Which of 13 crystals of space group P2/m that contain nitrogen has a density of 7.87 g/cm³, within 0.20 g/cm³? I calculate the density candidate by candidate with r2SCAN in VASP.

I use the known mean atomic mass of each candidate, given in this table:

<table>
<tr><th>candidate</th><th>mean atomic mass (u)</th></tr>
<tr><td>ZrHfTiN3</td><td>59.93</td></tr>
<tr><td>Zr4SiN3</td><td>54.38</td></tr>
<tr><td>ZrHfTiRuN4</td><td>59.33</td></tr>
<tr><td>WMo3N4</td><td>65.96</td></tr>
<tr><td>Y5InN6</td><td>53.62</td></tr>
<tr><td>NbRuN2</td><td>55.50</td></tr>
<tr><td>HfTiNb2N4</td><td>58.52</td></tr>
<tr><td>ZrNb2N3</td><td>53.18</td></tr>
<tr><td>Ta2W2CN</td><td>125.93</td></tr>
<tr><td>YSc4InN6</td><td>38.97</td></tr>
<tr><td>HfNb2VN4</td><td>58.91</td></tr>
<tr><td>Ti6CN5</td><td>30.77</td></tr>
<tr><td>AlIn5N6</td><td>57.09</td></tr>
</table>

Earlier results for crystals of space group P2/m that contain nitrogen show that those with a higher mean atomic mass mostly have a higher density. I use this to guide the choice of the next candidate.

My first calculation is for ZrHfTiRuN4. It gives 9.16 g/cm³. With the result above the target, I go to a lower mean atomic mass and calculate ZrNb2N3 (53.18 u). It gives 7.91 g/cm³. With this crystal the target is met, and I end the search after two runs.